## SiSn3O8 (Cmmm): which pressure gave the lattice parameter b we were after

We used SevenNet 0.13.0 with SevenNet-l3i5 to work out which pressure gave SiSn3O8 (Cmmm) a lattice parameter b of 6.49 Å, allowing 0.01 Å either way. Only the settings 0, 5, 10, 15 and 20 GPa are admissible for the calculations.

At 0 GPa, the starting point, the calculation gave 6.62 Å. Since pressure usually shortens the lattice parameters, and our value was too high, we went to 5 GPa next. It came out at 6.55 Å. We drew a straight line through the last two points, which hit the target near 9.3 GPa. We ran at 10 GPa, the closest setting we had, and got 6.49 Å. That fell inside the tolerance, and we were done after three runs.